Using FLEUR at the PBE level, we searched for the biaxial strain in the (0001) plane giving CoRh (R-3m) a maximum atomic spin moment of 1.85 μB, within 0.01 μB. Only -3, -1.5, 0, +1.5 and +3 % can be used as settings for the runs.

Starting at +3 %, we obtain 1.99 μB.

Starting from an extreme setting gave a value above the target. That leaves only the settings on one side, and +1.5 % comes next, at 1.96 μB.

Drawing a straight line through the last two results suggests about -4.0 %. The nearest setting we can use is -3 %, giving 1.85 μB.

Close enough to 1.85 μB, so the search is complete.